**Al2CoAg (P4/mmm): biaxial strain in the (001) plane required for a given mean nearest-neighbour distance**

The biaxial strain in the (001) plane at which the mean nearest-neighbour distance of Al2CoAg (P4/mmm) equals 2.5425 Å, to within 0.0010 Å, is found by calculations in UPET with PET-OMat-S. The set of settings for which results can be obtained is limited to -3.6, -2.4, -1.2 and 0 %.

The first run, at −2.4 %, gives 2.5526 Å.

The current result is too high. It is known that stretching a crystal usually moves its atoms apart. The search therefore moves to −3.6 %, which yields 2.5422 Å.

The tolerance is met, so no further run is needed.